For LiNb2AgO6 (R32) I looked for the strain along [0001] under uniaxial stress that gives a band gap of 3.328 eV, accepting a deviation of up to 0.005 eV. The calculations were done with HSE06@PBE in GPAW 26.7.0. The geometries come from an earlier relaxation with PBEsol. The settings open to me are -1, 0, +1 and +2 %. Nothing in between can be run.

My first setting was 0 %, which gives 3.362 eV. That is too high, and one run does not tell me which direction to go, so I tried +2 % next. It gives 3.292 eV. A straight line through the last two runs reaches the target at about +1.0 %. The nearest available setting is +1 %, which gives 3.327 eV. This is close enough to the target of 3.328 eV, and the search ends after three runs.

All runs from the steps above appear below in chronological order.

| strain (%) | band gap (eV) |
|---|---|
| 0 | 3.362 |
| 2 | 3.292 |
| 1 | 3.327 |